The aim is to find the biaxial strain in the (001) plane that brings the volume per atom of ScPO4 (I4_1/amd) to 10.67 Å³, within 0.02 Å³. We answer this with PBE in VASP. The available settings are limited to -1, 0, +1 and +2 %.

The first run, at 0 %, gives 10.81 Å³. The current value is too high. Since stretching a crystal usually gives it more volume, the next run uses -1 % and gives 10.66 Å³. This satisfies the tolerance, and the search concludes. Between the runs, exactly 10.67 Å³ corresponds to roughly -0.93 %.